At which biaxial strain in the (001) plane does the in-plane stress of GaIn3Sb2As2 (Fmm2) reach -1.19 GPa, within 0.10 GPa? Calculations with LDA in CP2K answer this. We can compute results at -1.5, -0.75, +0.75 and +1.5 %, and at no other setting.

The first run, at +1.5 %, gives 1.07 GPa. The value so far is too high. It is known that more stretching needs more tensile stress. The next run therefore used -0.75 % and gave -0.60 GPa. The last two runs define a straight line. It meets the target near -1.54 %. The nearest setting we can use is -1.5 %, which gives -1.23 GPa. The result lies within the tolerance. No further runs are needed.

The runs are collected below in the order in which they were done.

| strain (%) | in-plane stress (GPa) |
|---|---|
| 1.5 | 1.07 |
| -0.75 | -0.60 |
| -1.5 | -1.23 |